Here the task is to find which biaxial strain in the (0001) plane gives SiGe3Sn2 (P3m1) a volume per atom of 26.77 Å³, within 0.07 Å³, and r2SCAN calculations in VASP do the work. Now, runs can be done at -1.5, -0.75, 0, +0.75 and +1.5 %, but not at any other setting.

We start at 0 %, which gives 26.23 Å³.
The value so far is too low, and since stretching a crystal usually gives it more volume, the next setting to try is +0.75 %, which gives 26.57 Å³.
Following a straight line through the last two results lands us near +1.19 %. Running at the closest setting, +1.5 %, we get 26.91 Å³.
So +0.75 % and +1.5 % sit next to each other in the list of settings, and the target, 26.77 Å³, falls between their results, yet neither is close enough. The best we can do is +1.5 %, which gives 26.91 Å³. Drawing a straight line between the two results, the target would be reached at about +1.19 %.